We look for a crystal among 10 crystals of space group Imma whose band gap is 3.65 eV, to within 0.09 eV. Candidates are calculated one by one with r2SCAN in the unnamed code. Earlier calculations give the formation energy for every candidate, as shown in the following table.

```
candidate  formation energy (eV/atom)
PtSnTe4                       -0.2713
PtSnSe4                       -0.4509
BaIn2                         -0.6537
LiMoBiO6                      -1.5137
CoNi3Si8                      -0.4035
RuW                            0.1255
LaLuZr2O7                     -3.7511
Si2Sn                          0.1472
Nb2ZnCdO7                     -2.3027
PtSnS4                        -0.5098
```

Earlier results for crystals of space group Imma show that those with a higher formation energy mostly have a smaller band gap. This guides the choice of the next candidate.

Starting with CoNi3Si8, we obtain 0.00 eV. The value lies below the target. The next candidate, LaLuZr2O7, has a lower formation energy of -3.7511 eV/atom and yields 3.63 eV. This is the crystal we were looking for, and the search ends here.